## What biaxial strain in the (001) plane gives AlN (zinc blende) the density we are after

Calculations with PET-OMAD-S+D3(BJ), run in UPET 0.3.1, are used to find the biaxial strain in the (001) plane that brings the density of AlN (zinc blende) to 3.35 g/cm³, allowing 0.01 g/cm³ either way. Only certain settings are open to the calculations here, namely -1.6, -0.8, 0, +0.8 and +1.6 %.

At 0 %, the starting point, the result is 3.30 g/cm³.

At this point the value is too low. It is well established that stretching a crystal usually lowers its density, so -1.6 % is the sensible next step. It gives 3.35 g/cm³.

That lies within the tolerance, and no further runs are needed.